Using UPET and PET-MAD-S 1.6, a series of runs was performed on Al5NiCuPt2 (P3m1) to locate the pressure at which its mean nearest-neighbour distance equals 2.4423 Å within 0.0010 Å. Only the following settings can be computed: 0, 1.5, 3 and 4.5 GPa.

The value obtained at 0 GPa, the starting point, is 2.4725 Å.
So far the value is too high. It is known that pressure usually brings the atoms closer together. The search therefore continues with 3 GPa, and the result is 2.4523 Å.
From a linear estimate based on the last two runs, about 4.5 GPa is expected to give the target. The calculation is therefore run at 4.5 GPa and returns 2.4428 Å.
This agrees with the target of 2.4423 Å within the tolerance, and the search ends after three runs.